# Choosing among crystals of space group P3m1 by minimum direct gap

Using FLEUR MaX-R8.1 with PBEsol, we calculate the minimum direct gap of 14 crystals of space group P3m1, one at a time, looking for a value of 1.53 eV within 0.06 eV. Before these calculations, all structures were relaxed using LDA. The following table gives the known mean atomic mass for each candidate.

| candidate | mean atomic mass (u) |
|---|---|
| ScInN2 | 46.95 |
| YGaBiN3 | 68.27 |
| Zn2TeSe | 84.33 |
| Mg2TeS | 52.07 |
| Mg2ZnCdO4 | 36.30 |
| GaB2SbAs2 | 60.49 |
| LiBS2 | 20.47 |
| AlGa2P3 | 43.23 |
| Cd3Te2Se | 111.90 |
| YScGaN3 | 40.93 |
| InAlN2 | 42.45 |
| MgZn2O3 | 33.84 |
| Cd2TeSe | 107.85 |
| Zn2TeS | 72.60 |

Among crystals of space group P3m1, a higher mean atomic mass has mostly gone with a smaller minimum direct gap in earlier results. This helps us decide which candidate to try.

We start with Cd2TeSe. Its minimum direct gap is calculated to be 0.24 eV. Too low. A lower mean atomic mass should help, so Mg2TeS is next, with a mean atomic mass of 52.07 u. It gives 1.52 eV. Mg2TeS gives 1.52 eV, which meets the target of 1.53 eV. That completes the search after two runs.